The minimum direct gap of InP (wurtzite) should come to 1.03 eV, within 0.01 eV. The question is which strain along [0001] under uniaxial stress achieves this. Runs with r2SCAN in VASP are used to find out. Settings are fixed in advance. They are -1, 0, +1 and +2 %, and runs are possible at these only.

At 0 %, the first calculation gives 1.11 eV. Too high so far. To find the direction, the next run is at -1 %. The result is 1.18 eV. The last two runs suggest, on a straight line, a setting of about +1.1 %. The nearest available one is +1 %. At +1 %, the value is 1.03 eV. That is close enough to 1.03 eV. No further runs are needed.